### Looking for the biaxial strain in the (001) plane that gives Ca2GeO4 (I4/mmm) the wanted strain normal to the plane

This search looks for the biaxial strain in the (001) plane that brings the strain normal to the plane of Ca2GeO4 (I4/mmm) to 0.55 % (tolerance 0.10 %). Calculations use HSE06 in VASP. The available settings are limited to -1.5, -0.75, +0.75 and +1.5 %, and the answer must be sought among these.

We started at +1.5 % and got −1.02 %. The value so far is too low. Since a crystal that is stretched in a plane usually gets thinner across it, the next run uses −0.75 %, which gives 0.54 %. This falls within the tolerance of the target, and the search ends after two runs.